## Finding the biaxial strain in the (001) plane that gives AlFe (CsCl type) its target volume per atom

At which biaxial strain in the (001) plane does the volume per atom of AlFe (CsCl type) hit 11.98 Å³, within 0.02 Å³? We find out by running PBE calculations in VASP 6.6.1. The settings available for runs are -2, -1, 0, +1 and +2 %, and only those.

We start at 0 % and get 11.87 Å³. So far the result is too low. We know that stretching a crystal usually gives it more volume, so that points to +2 % as the next setting. It gives 12.08 Å³. A linear estimate from the last two points puts the target near +1.0 %, so we run the closest setting, +1 %, and get 11.98 Å³. That is inside the tolerance, so the search stops here after three runs.